This section records a search among 12 crystals that contain germanium for one with a mean nearest-neighbour distance of 2.42 Å, with a tolerance of 0.04 Å. Candidates are calculated one after another with PET-OMAD-S using UPET. Each candidate is listed below together with its mean atomic mass, which is already known.

| candidate | mean atomic mass (u) |
|---|---|
| TiTaGe2 (Pmmm) | 93.5 |
| GeSn3Sb4 (P-3m1) | 114.5 |
| SiGeO4 (Pmn2_1) | 27.5 |
| InAuGe (half-Heusler) | 128.1 |
| Zn2Cu4SiGeS8 (C2) | 46.4 |
| Si3Ge4Pb (P-43m) | 72.7 |
| Pt8Si7Ge (Cm) | 114.4 |
| GaGeBiSe4 (I-4m2) | 95.3 |
| Cu2GeS3 (Cc) | 49.3 |
| Ge2SnSe3 (Cm) | 83.5 |
| LiGe (I4_1/a) | 39.8 |
| Si5GeN8 (I-4) | 23.2 |

For crystals that contain germanium, previous results indicate that the mean atomic mass and the mean nearest-neighbour distance tend to rise together, a higher mean atomic mass mostly accompanying a larger mean nearest-neighbour distance. The next candidate is chosen with this in mind. The first calculation, for InAuGe, yields 2.77 Å. Too high, so the search moves to a lower mean atomic mass. TiTaGe2, at 93.5 u, yields 2.76 Å. This is too high, so the next candidate has a lower mean atomic mass: Si3Ge4Pb, with 72.7 u. It gives 2.45 Å. The search therefore ends here, after three runs, with this crystal as the answer.